To find which of 11 crystals of the CsCl type has a linear thermal expansion coefficient at 300 K of 14 ×10⁻⁶/K within 2 ×10⁻⁶/K, candidates are calculated one at a time with PBEsol in Quantum ESPRESSO. The table below lists the shear modulus of every candidate, taken from earlier calculations.

| candidate | shear modulus (GPa) |
|---|---|
| TiRe | 86.0 |
| BeCu | 76.5 |
| CsBr | 9.5 |
| AlRu | 116.0 |
| CsI | 7.9 |
| ZrRu | 85.0 |
| CsCl | 10.9 |
| BaLi | 7.2 |
| SrTl | 17.8 |
| WMo | 144.8 |
| GaIr | 51.5 |

Earlier results for crystals of the CsCl type show that those with a higher shear modulus mostly have a smaller linear thermal expansion coefficient at 300 K. This guides the choice of the next candidate.

The first candidate is SrTl, with a linear thermal expansion coefficient at 300 K of 20 ×10⁻⁶/K. The result is above the target. The next candidate, BeCu, has a higher shear modulus of 76.5 GPa and gives 13 ×10⁻⁶/K. This is the crystal the search was looking for, found after two runs.